The task is to find which of 14 crystals of space group Pmmn has a mean nearest-neighbour distance of 1.80 Å, within 0.04 Å. We calculate the mean nearest-neighbour distance for one candidate at a time with rev-vdW-DF2 in VASP. The table below lists the mean atomic mass of each candidate, which is already known.

\begin{tabular}{lr}
\hline
candidate & mean atomic mass (u) \\
\hline
TiClO & 33 \\
Pb2AsF & 127 \\
WMoS4 & 68 \\
InPN2 & 43 \\
CrSBr & 55 \\
WMoTe4 & 132 \\
InBN2 & 38 \\
TiBrO & 48 \\
VWS4 & 61 \\
AlBN2 & 16 \\
WMoSe4 & 99 \\
BSbN2 & 40 \\
FeClO & 36 \\
GaInN2 & 53 \\
\hline
\end{tabular}

Within crystals of space group Pmmn, earlier results link the two properties. Crystals with a higher mean atomic mass mostly have a larger mean nearest-neighbour distance, and we pick the next candidate with this in mind.

The first candidate is AlBN2, and its mean nearest-neighbour distance comes out as 1.56 Å. We are below the target. The next crystal, InBN2, has a higher mean atomic mass (38 u) and gives 1.62 Å. Drawing a straight line through the last two points, we expect the target near a mean atomic mass of 104 u. We pick WMoSe4 (99 u), the nearest remaining, and get 2.54 Å. From a straight line through the last two results, the target should sit at a mean atomic mass of about 50 u. TiBrO, with 48 u, is the nearest remaining candidate and gives 2.20 Å. The value is above the target, so we go to a lower mean atomic mass. BSbN2, with 40 u, gives 1.64 Å. A straight line through the last two results puts the target at a mean atomic mass of about 42 u. Among the remaining candidates, InPN2 comes nearest (43 u), and it gives 1.78 Å. Its value is close enough to 1.80 Å, which makes it the crystal we wanted. The search took six runs.